Which strain along [100] under uniaxial stress gives TiSnPb2O6 (P4mm) the minimum direct gap we want

The question is at which strain along [100] under uniaxial stress the minimum direct gap of TiSnPb2O6 (P4mm) reaches 2.204 eV, within 0.005 eV. I answered it with PBEsol calculations in VASP. The runs are limited to -3, -2, -1 and 0 %.

At 0 %, the first result is 2.223 eV. My first run sat at the very end of the available settings. Its value came out too high. So the search can only move in one direction. I ran -2 % next. The result is 2.178 eV. A straight line through the last two runs reaches the target at about -0.8 %. The nearest available setting is -1 %, which gives 2.204 eV. That result meets the target within the tolerance. No further runs are needed.

Here are all the runs, in the order I made them.

```
strain (%)  minimum direct gap (eV)
0                             2.223
-2                            2.178
-1                            2.204
```